Strain along [0001] under uniaxial stress as a control parameter for the uniaxial stress of AlGaIn2O6 (P-6m2)

For AlGaIn2O6 (P-6m2), the strain along [0001] under uniaxial stress is sought at which the uniaxial stress comes to -3.18 GPa, with a tolerance of 0.30 GPa. Each run is a PBE calculation in Quantum ESPRESSO. Calculations are available only at -1.6, -0.8, +0.8 and +1.6 %.

The first run, at +1.6 %, gives 3.20 GPa. So far the value is too high. It is known that more stretching needs more tensile stress. The next run accordingly used +0.8 % and obtained 1.58 GPa. From a linear estimate through the last two points, the target lies at about -1.55 %. The next run therefore uses -1.6 % and gives -3.24 GPa. This meets the target -3.18 GPa within the tolerance, and no further run is needed.